At which thickness of a film with (100) faces does the mean nearest-neighbour distance of Al2GaInN4 (I-4) come to 1.860 Å, within 0.004 Å? Calculations with r2SCAN+D3(BJ)-ATM, carried out in the unnamed code, are used to answer this. Runs are possible at 4.6, 6.8, 9.1 and 11.4 Å, and at no intermediate or other setting.

The initial calculation at 9.1 Å yields 1.869 Å.

As the value exceeds the target and one point gives no direction, a second calculation is carried out at 6.8 Å. It yields 1.858 Å. The target is thus met within the tolerance, and the search concludes after two runs.